### Adjusting thickness of a film with (100) faces to reach a target electron affinity in GeO2 (rutile)

To find the thickness of a film with (100) faces that gives GeO2 (rutile) an electron affinity of 6.17 eV (within 0.03 eV), we ran a series of PBE+D3(BJ) calculations in SIESTA. The structures used here were first relaxed with PBE. The tabulated values were then calculated on those fixed structures. Only the settings 4.5, 6.7, 9 and 11.2 Å can be used here, so any value in between has to be judged from these runs.

Starting at 4.5 Å, we obtain 5.95 eV. Starting from an extreme setting, the first result was too low. Settings on that side are exhausted by definition, so we move inward to 9 Å. The result there is 6.35 eV.

The runs at 4.5 Å and 9 Å fall on either side of the target. The next run, at 6.7 Å between them, yields 6.17 eV. That meets the target within the tolerance, which ends the search after three runs.